The question is which strain along [010] under uniaxial stress brings the mean nearest-neighbour distance of NbW3Mo2 (Amm2) to 2.722 Å, within 0.001 Å. Calculations with r2SCAN in VASP answer it. The set of possible settings is limited to 0, +0.75, +1.5 and +2.25 %.

Run one is at 0 %. It gives 2.736 Å. The first setting lay at the edge of the range. The resulting value was too high. The search could only continue in one direction. It continued with +0.75 %. The value there is 2.730 Å. Fitting a straight line to the last two points puts the target at about +1.75 %. The run at +1.5 %, the nearest option, gives 2.724 Å. Right direction, too small a step. The next setting is +2.25 %. It yields 2.717 Å. The results for +1.5 % and +2.25 % straddle 2.722 Å. These settings are neighbours. Neither result is close enough. +1.5 % gives the nearest value, 2.724 Å. A straight line between the two results meets the target near +1.71 %.

The runs are collected below. They are listed in the order they were carried out.

```
strain (%)  mean nearest-neighbour distance (Å)
0                                         2.736
0.75                                      2.730
1.5                                       2.724
2.25                                      2.717
```